Using VASP and r2SCAN, we sought the biaxial strain in the (010) plane at which the strain normal to the plane of Zr2TiPb3O9 (Pm) comes to 0.94 %, with a tolerance of 0.10 %. The possible settings are -1.6, -0.8, +0.8 and +1.6 %, and no others.

First result: -0.59 %, at +0.8 %. Because a crystal that is stretched in a plane usually gets thinner across it, a result that is too low points to -0.8 %. That run gives 0.59 %. From a straight line through the last two runs, the estimate is -1.27 %. The run at -1.6 %, nearest to it, gives 1.18 %. Between the neighbouring settings -1.6 % and -0.8 % the result passes 0.94 %, but neither lies within tolerance. The best available is -1.6 %, giving 1.18 %. A linear estimate places the target at about -1.27 %.

The full sequence of runs is given below.

| strain (%) | normal strain (%) |
|---|---|
| 0.8 | -0.59 |
| -0.8 | 0.59 |
| -1.6 | 1.18 |